The task is to find the biaxial strain in the (001) plane at which the mean nearest-neighbour distance of Mg2GeO4 (I-42d) reaches 1.8244 Å, within 0.0007 Å. This is determined by calculations with HSE06 in VASP 6.6.1. Only the settings -3, -1.5, 0, +1.5 and +3 % can be run.

Run 1 at 0 % gives 1.8154 Å. Stretching a crystal usually moves its atoms apart, and the value so far is too low. The next run accordingly uses +1.5 % and yields 1.8197 Å. A straight line through the last two runs reaches the target at about +3.1 %. The nearest available setting is +3 %, which gives 1.8243 Å. The result is within the tolerance, so no further runs are needed. Total: three runs.

For reference, the runs are tabulated below in the order in which they were carried out.

```
strain (%)  mean nearest-neighbour distance (Å)
0                                        1.8154
1.5                                      1.8197
3                                        1.8243
```